## Finding the biaxial strain in the (0001) plane that gives HfSiO4 (P-6m2) the wanted minimum direct gap

Using PBEsol in SIESTA, I search for the biaxial strain in the (0001) plane at which the minimum direct gap of HfSiO4 (P-6m2) equals 4.833 eV, within 0.020 eV. For this question, I am limited to -4.5, -3, -1.5 and 0 %.

I begin at 0 %, which gives 5.298 eV.

My first run used a setting at the end of the range, and its value came out too high. Only settings on one side remain, so I try -1.5 % next, which gives 5.229 eV.

The last step went the right way but not far enough, so I go further, to -4.5 %. It gives 4.831 eV.

That meets the tolerance, and the search is complete.

Between the runs, an interpolation places exactly 4.833 eV at roughly -4.48 %.